## Picking one of the crystals that contain scandium by its effective electron mass

We want to find, among 9 crystals that contain scandium, one whose effective electron mass is 1.17 mₑ to within 0.03 mₑ. Each candidate is calculated in turn with PBE in FLEUR. These calculations start from structures that had already been relaxed with LDA.

For each candidate, the band gap is known from earlier work, and the table below summarises it.

```
candidate         band gap (eV)
YSc2InO6 (R3)             3.876
ScAlO3 (R32)              4.497
Sc2AlInN4 (Pmmm)          0.844
ScAl2InN4 (Pmmm)          2.009
Sc2AlInN4 (P2/m)          1.416
LaScO3 (R-3c)             4.116
ScN (P6_3/mmc)            0.368
ScAlGaInO6 (R3)           3.409
Sc5InN6 (P-3m1)           0.314
```

The choice is guided by a pattern seen in earlier results for crystals that contain scandium: a larger band gap mostly comes with a larger effective electron mass.

The search begins with ScN, at 0.34 mₑ. Because the result is too low, we choose ScAlGaInO6 next, whose band gap of 3.409 eV is larger. Its value is 0.36 mₑ. Below target. A candidate with a larger band gap is taken: ScAlO3, band gap = 4.497 eV, giving 1.85 mₑ. The linear estimate from the last two results is a band gap of about 4.000 eV, so we take LaScO3, whose band gap of 4.116 eV is nearest among those left. It gives 1.16 mₑ. This is the crystal we were looking for, so the search ends here, after four runs.